### Finding the pressure that gives Al2GaIn4P7 (R3m) the wanted lattice parameter c

We looked for the pressure at which the lattice parameter c of Al2GaIn4P7 (R3m) comes to 68.8392 Å, give or take 0.0600 Å. All runs were done with PET-OMAD-S in UPET. The available runs cover 0, 0.5, 1 and 2 GPa, and nothing in between or beyond.

At 0 GPa, the first result is 69.2987 Å. The value so far is too high. Since pressure usually shortens the lattice parameters, the next setting to try is 0.5 GPa, which gives 69.1460 Å. Still short of the target, though moving the right way. Going on to 1 GPa gives 68.9979 Å. Going by a straight line through the last two runs, the target should be at about 1.54 GPa. Running at the nearest setting, 2 GPa, gives 68.7163 Å. The search ends without a match. The target of 68.8392 Å falls between the results for 1 GPa and 2 GPa, two neighbouring settings, and neither comes close enough. The nearest is 2 GPa at 68.7163 Å, and a linear estimate puts the target at about 1.56 GPa.